The study seeks the biaxial strain in the (0001) plane at which NbWTeSe3 (P3m1) has a mean nearest-neighbour distance of 2.5905 Å, within 0.0002 Å. We run PBE+D3(BJ) in the unnamed code to find it. Runs are available at -3, -1.5, 0, +1.5 and +3 % and at no other setting.

A first calculation at 0 % gives 2.5970 Å.

With the value too high, the study turns to the side that the physics favours, because stretching a crystal usually moves its atoms apart. It runs -1.5 % and obtains 2.5904 Å.

This is within the tolerance, so the search ends.

Interpolation between the calculated points gives about -1.48 % for exactly 2.5905 Å.